Using HSE12 in VASP 6.6.1, we calculate the minimum direct gap of one candidate at a time, looking among 8 crystals of three elements for one that gives 3.6 eV within 0.1 eV. Before these calculations, the crystal structures had been relaxed with a different method, PBEsol.

Here is the mean atomic mass of each candidate, known before the search begins.

<table>
<tr><th>candidate</th><th>structure</th><th>mean atomic mass (u)</th></tr>
<tr><td>CaAgSb</td><td>Pnma</td><td>89.90</td></tr>
<tr><td>CrSbO3</td><td>R3c</td><td>44.35</td></tr>
<tr><td>Al3As2P</td><td>I-4m2</td><td>43.63</td></tr>
<tr><td>Ga3AsP2</td><td>P3m1</td><td>57.67</td></tr>
<tr><td>In3AsP2</td><td>P3m1</td><td>80.22</td></tr>
<tr><td>AlInS2</td><td>C2/c</td><td>51.48</td></tr>
<tr><td>ScCrO3</td><td>R3c</td><td>28.99</td></tr>
<tr><td>CrBiO3</td><td>R3c</td><td>61.79</td></tr>
</table>

Among crystals of three elements, earlier results show that the minimum direct gap is mostly smaller when the mean atomic mass is higher. This guides our choice of candidate.

The first candidate is AlInS2, and its minimum direct gap comes out as 1.3 eV. Since the value falls short, we look for a lower mean atomic mass. Al3As2P has 43.63 u, and its result is 2.8 eV. To bring the value up toward the target, we try ScCrO3, with a lower mean atomic mass of 28.99 u. The result is 5.4 eV. The search is now finished, and it has not found the crystal we were after. From the rule behind the search and the values computed so far, the mean atomic mass should fall between 28.99 u and 43.63 u. Checking the remaining candidates shows that none of them is in this range. The nearest result came from Al3As2P, at 2.8 eV.